Finding the strain along [0001] under uniaxial stress that gives WC (WC type) a chosen Drude plasma energy

The aim here is a Drude plasma energy of 3.224 eV for WC (WC type), to within 0.020 eV, by adjusting the strain along [0001] under uniaxial stress. Each trial is a calculation with PBE in VASP. The calculations can only be carried out at a fixed set of settings, namely -2.4, -1.2, 0, +1.2 and +2.4 %.

The search opens at +2.4 %, with a result of 3.051 eV. The first run already used a setting at one end of the available range, and its result came out too low. That leaves only settings on one side to try, so the next run uses 0 %. It gives 3.228 eV.

This is close enough to the target of 3.224 eV, so the search stops after two runs. The runs also allow an interpolated estimate: exactly 3.224 eV at about +0.05 %.